Among 10 crystals that contain palladium, one with a Debye temperature of 377 K to within 6 K was sought. Candidates were calculated one at a time with PET-OMat-S in UPET 0.3.1.

Earlier calculations provide the volume per atom of each candidate, as given in the table below.

| candidate | volume per atom (Å³) |
|---|---|
| Co2NiPd2Si10 (Immm) | 14.137 |
| CoCuPdPt (Pmmm) | 13.620 |
| NiPd2PtSi2 (P3m1) | 14.604 |
| CoNi2Pd (Pmm2) | 12.103 |
| Pd4Ge2SnPb (Pm) | 18.744 |
| Co3PdSi3Ge (Pm) | 12.951 |
| Co6NiPd (Pm) | 11.495 |
| HfCoPdSi2 (Cmme) | 14.579 |
| Fe2Co7Pd (P3m1) | 11.547 |
| PdRh3 (Cu3Au type) | 14.335 |

In earlier results for crystals that contain palladium, a larger volume per atom usually came with a lower Debye temperature. Candidates were selected with this in mind.

The first candidate is Pd4Ge2SnPb, with a calculated Debye temperature of 232 K. Since the value is below the target, the next choice is PdRh3, whose volume per atom is smaller at 14.335 Å³. The result is 402 K. From a straight line through the two most recent results, the target corresponds to a volume per atom of roughly 14.983 Å³. The nearest remaining candidate, NiPd2PtSi2 (14.604 Å³), gives 306 K. Since the value falls short, a candidate with a smaller volume per atom comes next. That is HfCoPdSi2 (14.579 Å³), which gives 381 K. Because this result lies within the tolerance, this crystal is the one sought, identified after four runs.